### A crystal with a set volume per atom, sought among crystals of three elements

A search is made among 14 crystals of three elements for a volume per atom of 16.760 Å³, within 0.600 Å³. One candidate at a time is calculated, with SevenNet-l3i5 in SevenNet. The candidates, with their known mean atomic mass:

| candidate | mean atomic mass (u) |
|---|---|
| KNiF3 (cubic perovskite) | 31 |
| AlAgTe2 (R-3m) | 98 |
| Ga3SbAs2 (P3m1) | 80 |
| Al4CuRu (P2_1/m) | 45 |
| HfPbO3 (P4mm) | 87 |
| TaVC2 (R-3m) | 64 |
| Ti2Cr2C3 (C2/m) | 34 |
| CaPbO2 (Pmma) | 70 |
| GaNi2Bi (Pmn2_1) | 99 |
| LiGaO2 (Pna2_1) | 27 |
| TiTaMo6 (P4/mmm) | 101 |
| Nb2Al3C4 (P6_3/mmc) | 35 |
| AlBiO3 (R3c) | 57 |
| NbRhIr2 (P4/mmm) | 145 |

Previous results for crystals of three elements indicate that a higher mean atomic mass mostly comes with a larger volume per atom. Candidates were chosen with this in mind. First candidate: Ga3SbAs2. Result: 25.607 Å³. The result is too high, so a crystal with a lower mean atomic mass is taken next: KNiF3, with 31 u. It gives 13.527 Å³. A straight line through the last two points meets the target at a mean atomic mass of about 44 u. Al4CuRu is taken as nearest, at 45 u, and gives 16.021 Å³. A linear estimate from the last two results places the target near a mean atomic mass of 49 u. The closest remaining candidate, AlBiO3 at 57 u, gives 11.345 Å³. For AlBiO3, the result went the wrong way, contrary to expectation from the mean atomic mass. Other factors evidently play a part. The search is continued. Since the last value falls short of the target, a candidate with a higher mean atomic mass is chosen. CaPbO2 (70 u) gives 16.651 Å³. This crystal matches the target, so the search is stopped. Total: five runs.